The task is to find which of 10 crystals that contain germanium has a minimum direct gap of 3.14 eV, within 0.10 eV. We shall calculate the minimum direct gap with vdW-DF-cx in VASP, taking one candidate after another. Note for beginners: the structures were not relaxed with the same method. That step was done beforehand with PBE.

We can make use of the mean atomic mass, which is known for every candidate and given in this table.

| candidate | structure | mean atomic mass (u) |
|---|---|---|
| In2Ge2O7 | Fd-3m | 44 |
| Mg2SiGeO6 | R3 | 25 |
| Mg2TiGeO6 | R3 | 27 |
| Mg2GeSnO6 | R3 | 34 |
| HfGeO4 | Cmmm | 53 |
| Si3Ge | C2/m | 39 |
| Mg2ZrGeO6 | R3 | 31 |
| Si5Ge6Sn | Cm | 58 |
| Mg2HfGeO6 | R3 | 40 |
| MgGeO2 | C2/m | 32 |

Earlier results for crystals that contain germanium show that those with a higher mean atomic mass mostly have a smaller minimum direct gap. We use this to guide our choice.

Our first calculation is for Mg2SiGeO6, and it gives 4.59 eV. The result is above the target, so the next candidate should have a higher mean atomic mass. We choose Mg2GeSnO6, with 34 u, and get 3.14 eV. This is within the tolerance, so this crystal is the one we were looking for.